The aim here is to find the thickness of a film with (100) faces at which LaAgSO (P4/nmm) attains a minimum direct gap of 1.431 eV, to within 0.020 eV. The answer comes from calculations with PBE+D3(BJ), run in VASP 6.6.1. All structures entered the calculations already relaxed, the relaxation having been done with PBE. Within this study, a crystal can be computed at 4.1, 8.2, 12.3 and 16.4 Å only.

An initial run is made at 16.4 Å, and it gives 1.119 eV.

With the extreme setting of the first run giving too low a result, every remaining candidate lay on a single side of it. Of these, 8.2 Å was tried next, and the calculation returned 1.374 eV.

The last step went the right way but not far enough, so the next run is at 4.1 Å, further on. It gives 1.445 eV.

The value is acceptably close to 1.431 eV, and no further runs are required.

The runs described above are gathered here in a single table, arranged in the order of their execution.

| thickness (Å) | minimum direct gap (eV) |
|---|---|
| 16.4 | 1.119 |
| 8.2 | 1.374 |
| 4.1 | 1.445 |